We look for the biaxial strain in the (11-20) plane that brings the density of AlGaIn2O6 (P-6m2) to 6.35 g/cm³, to within 0.01 g/cm³, with LDA calculations run in CP2K 2026.2. Calculations are limited to the settings -2, -1, 0, +1 and +2 %.

The run at -2 % comes first and returns 6.47 g/cm³. The current result is too high. Because stretching a crystal usually lowers its density, the step goes to 0 %. It gives 6.35 g/cm³. The result is close enough to 6.35 g/cm³, and the search ends here.